We're looking among 14 crystals that contain silicon for one with a density of 9.937 g/cm³, to within 0.200 g/cm³. We work through them one by one, using PET-MAD-S 1.6 in UPET. We already have the mean atomic mass for every candidate, listed below.

```
candidate   structure  mean atomic mass (u)
Hf3TaSiC         Aem2                126.09
HfSi7C8          P3m1                 29.45
Si5GeSnC5          Pm                 32.65
Zr2RuSi      P6_3/mmc                 77.90
VCo2MoSi2      Pmn2_1                 53.49
PdPtSi2        Pmn2_1                 89.42
Si2GeN4           R3m                 26.40
VWMoSi6          Fmm2                 55.47
SiC3             Imm2                 16.03
SiGe4SnN8         I-4                 39.24
ZrSi5Ge4C2         Pm                 45.52
SiSbAsO7         P6_3                 33.68
Si3Ge2C            Cm                 40.25
SiGe4           I-4m2                 63.72
```

Here's a helpful pattern: among crystals that contain silicon, the mean atomic mass and the density tend to rise together. A higher mean atomic mass mostly means a higher density.

We start with Si2GeN4, and its density comes out at 5.014 g/cm³. Too low. Next is Zr2RuSi, whose mean atomic mass is higher at 77.90 u, and it gives 6.765 g/cm³. Since the result is below the target, we pick Hf3TaSiC with its higher mean atomic mass of 126.09 u. That gives 13.094 g/cm³. A straight line through the last two results puts the target at a mean atomic mass of about 102.05 u. The closest remaining candidate is PdPtSi2, at 89.42 u, and it gives 9.961 g/cm³. That's within the tolerance of the target, so we have found our crystal.